## Tuning the minimum direct gap of Si (diamond) by thickness of a hydrogen-capped film with (111) faces

This search determines the thickness of a hydrogen-capped film with (111) faces that brings the minimum direct gap of Si (diamond) to 2.02 eV, within 0.02 eV. Calculations use r2SCAN and are performed in VASP. Runs are available only at the following settings: 6.3, 9.4, 12.6 and 15.7 Å.

First run: setting 9.4 Å, result 2.16 eV. Since the value exceeds the target and a single point gives no slope, a run at 6.3 Å follows. Result: 2.36 eV.

Reversing direction, the run at 12.6 Å gives 2.07 eV. The last step went in the right direction but not far enough. The next run is at 15.7 Å, further on, and gives 2.02 eV. The result agrees with the target of 2.02 eV within the tolerance. The search is complete after four runs.

Summary of all runs, in the order carried out:

| thickness (Å) | minimum direct gap (eV) |
|---|---|
| 9.4 | 2.16 |
| 6.3 | 2.36 |
| 12.6 | 2.07 |
| 15.7 | 2.02 |